This section looks for a minimum direct gap of 2.023 eV, to within 0.090 eV, among 12 crystals that contain strontium. The minimum direct gap of each candidate is computed separately with PBEsol in VASP 6.6.1. For each candidate, the formation energy from earlier calculations is given in the table.

```
candidate    structure  formation energy (eV/atom)
Sr2Cu2SeSF2       P4mm                      −2.094
Sr2LaTaO6          R-3                      −3.187
Ba2SrHf3O9        Cmmm                      −3.505
SrCd3O4           R-3m                      −1.504
Sr2HfTiO6         P4/m                      −3.365
SrO             P4/nmm                      −2.561
SrMgTi2O6        I-42m                      −3.061
SrMoSnO6          P312                      −2.202
SrTi2PbO6        I-42m                      −2.845
BaSrPt2O6        P-6m2                      −1.576
Sr2CuBrO2         R-3m                      −2.154
SrHfTiPbO6         I-4                      −2.957
```

Among crystals that contain strontium, a higher formation energy has mostly gone with a smaller minimum direct gap in earlier results, and the search uses this as a guide. A first calculation for BaSrPt2O6 gives 1.911 eV. This lies below the target. With its lower formation energy of −2.094 eV/atom, Sr2Cu2SeSF2 is calculated next and gives 1.468 eV. Sr2Cu2SeSF2 does not follow the expected trend: its result moved away from the target. Other factors besides the formation energy matter, and further candidates are calculated. Being below the target, this calls for a lower formation energy. SrO, at −2.561 eV/atom, gives 3.162 eV. A linear estimate from the last two results places the target near a formation energy of −2.247 eV/atom. The closest remaining candidate is SrMoSnO6, at −2.202 eV/atom, with 2.112 eV. This meets the target: SrMoSnO6, at 2.112 eV.